Our question is which of 10 crystals of space group Pmm2 has a band gap of 2.252 eV, allowing a tolerance of 0.100 eV. We calculate the band gap with GLLB-SC in GPAW 26.7.0, one candidate after another. For these calculations we started from crystal structures that had been relaxed with r2SCAN. For each candidate the mean atomic mass is known in advance, as the following table shows.

```
candidate    mean atomic mass (u)
TaNbO5                         51
MgZn2CdTe4                     97
Si3Ge4Sn                       62
Al3InAs4                       62
MgCdHg2Se4                    107
MgZn5Te6                       93
Zn3HgTe2Se2                   101
MgCdHg2S4                      83
CaSn2PbO6                      58
MgCdHg2Te4                    131
```

For crystals of space group Pmm2, earlier results suggest that a higher mean atomic mass usually goes together with a smaller band gap. This gives us a useful hint about which candidate to try next.

A first calculation for MgCdHg2Te4 gives 0.804 eV. Since the result is too low, the next candidate should have a lower mean atomic mass. MgZn2CdTe4, at 97 u, gives 2.070 eV. From a linear estimate based on the last two results, the target lies at a mean atomic mass of about 92 u. Among those left, MgZn5Te6 is nearest (93 u) and gives 2.191 eV. With this result we have found the crystal we were after, and no further calculations are needed. In total, the search for 2.252 eV took three runs.